For Sr2BrN (R-3m), we search for the share of Sr replaced by Ca that gives a heat capacity at 300 K of 23.64 J/(K·mol of atoms), with a tolerance of 0.05 J/(K·mol of atoms). The calculations use PET-OMAD-S in UPET 0.3.1. The available settings are 0, 25, 50, 75 and 100 %. Nothing in between can be computed.

The first run, at 100 %, gives 23.04 J/(K·mol of atoms). The first run used the setting at one end of the range, and its result was too low. That leaves only the settings on one side, so the next run uses 75 %, which gives 23.32 J/(K·mol of atoms). Fitting a straight line to the last two points gives about 46 %. The closest setting we can use is 50 %, with a result of 23.65 J/(K·mol of atoms). This value is close enough to the target, and we stop after three runs.